## Searching among crystals that contain cobalt for a chosen transverse speed of sound

This search asks which of 13 crystals that contain cobalt reaches a transverse speed of sound of 2.603 km/s, with a tolerance of 0.060 km/s. The calculations use MACE-MPA-0 in MACE 0.3.16 and treat the candidates one by one. Before calculating anything, we collect the known mean atomic mass of every candidate in a table.

```
candidate,structure,mean atomic mass (u)
TaAlCo2,P4/mmm,81.4
Sr4CoCuN4,C2/m,52.9
TaAlCo5Ru,Pmm2,75.5
VCoSi,half-Heusler,46.0
CoMoSi4,P4/mmm,44.5
MnCo,CsCl type,56.9
Co2PtRh,P3m1,104.0
Co2NiCu,Cmmm,60.0
FeCo2Mo3B3,Amm2,54.9
MnFe2CoB2,Fmm2,41.2
InFeCo2,P4/mmm,72.1
HfCo6Si2Ge4,P-6m2,67.6
HfCo2MoSi2,Pmn2_1,74.7
```

Earlier results for crystals that contain cobalt show that those with a higher mean atomic mass mostly have a lower transverse speed of sound, and we can use this to guide our choice.

To get started, we calculate Co2NiCu and obtain 3.231 km/s.

The result is too high. Following our rule, we turn to TaAlCo5Ru, which has a higher mean atomic mass of 75.5 u, and obtain 2.731 km/s.

A linear estimate from the last two results gives a mean atomic mass of about 79.5 u. The closest remaining candidate is TaAlCo2, at 81.4 u. The result is 2.572 km/s.

With this result we have found the crystal we were after, and no further calculations are needed. In total, the search for 2.603 km/s took three runs.